For LaSF (P4/nmm), we search for the biaxial strain in the (001) plane that brings the mean nearest-neighbour distance to 2.672 Å within 0.001 Å. Each run is a PBEsol calculation in Quantum ESPRESSO 7.5. Keep in mind that calculations can be run only at -1.5, 0, +1.5 and +3 %, so the answer has to be one of these settings.

The first run, at +3 %, gives 2.663 Å. Because the first run already sat at the end of the range and came out too low, every remaining setting lies on one side of it. We therefore continued with +1.5 % and obtained 2.667 Å. From the last two runs, a linear estimate gives about -0.4 %. At 0 %, the nearest available setting, the result is 2.670 Å. A linear estimate from the last two runs puts the target near -1.0 %. We run at -1.5 %, the closest setting available, and get 2.672 Å. With this result inside the tolerance, the search is complete. It took four runs in total.